Maximum zone-centre phonon frequency without LO shift as a selection criterion for crystals of three elements

The task is to find, among 12 crystals of three elements, one with a maximum zone-centre phonon frequency without LO shift of 174.79 cm⁻¹ to within 20.00 cm⁻¹. Candidates are calculated one by one with MACE-MPA-0 in MACE. The table below lists the mean nearest-neighbour distance for each candidate, taken from earlier calculations.

```json
[
  {"candidate": "Sc5Al2N7 (R-3m)", "mean nearest-neighbour distance (Å)": 2.18},
  {"candidate": "Mn2TeSe (P4/mmm)", "mean nearest-neighbour distance (Å)": 2.80},
  {"candidate": "Ag2AuSn (Heusler)", "mean nearest-neighbour distance (Å)": 2.94},
  {"candidate": "GaBiO3 (C2/m)", "mean nearest-neighbour distance (Å)": 1.96},
  {"candidate": "Sc2Al3Pd3 (P-4m2)", "mean nearest-neighbour distance (Å)": 2.81},
  {"candidate": "Zr2Ta3C5 (R-3m)", "mean nearest-neighbour distance (Å)": 2.26},
  {"candidate": "TiTaSi2 (Pmm2)", "mean nearest-neighbour distance (Å)": 2.60},
  {"candidate": "PdRh2O4 (spinel)", "mean nearest-neighbour distance (Å)": 2.08},
  {"candidate": "LaNbS4 (I-4m2)", "mean nearest-neighbour distance (Å)": 2.51},
  {"candidate": "WMoSi4 (P4/nmm)", "mean nearest-neighbour distance (Å)": 2.61},
  {"candidate": "Ni2PdSn (Heusler)", "mean nearest-neighbour distance (Å)": 2.64},
  {"candidate": "ZrWN (P3m1)", "mean nearest-neighbour distance (Å)": 2.16}
]
```

Among crystals of three elements, a larger mean nearest-neighbour distance has mostly gone with a lower maximum zone-centre phonon frequency without LO shift in earlier results, and the choice is guided by this. The first candidate is ZrWN, with a maximum zone-centre phonon frequency without LO shift of 349.63 cm⁻¹. The value lies above the target, so LaNbS4, whose mean nearest-neighbour distance of 2.51 Å is larger, is calculated next, giving 318.97 cm⁻¹. With the result above the target, Mn2TeSe follows, having a mean nearest-neighbour distance of 2.80 Å, which is larger. Its result is 178.76 cm⁻¹. The result falls within the tolerance of the target, so this is the crystal being sought.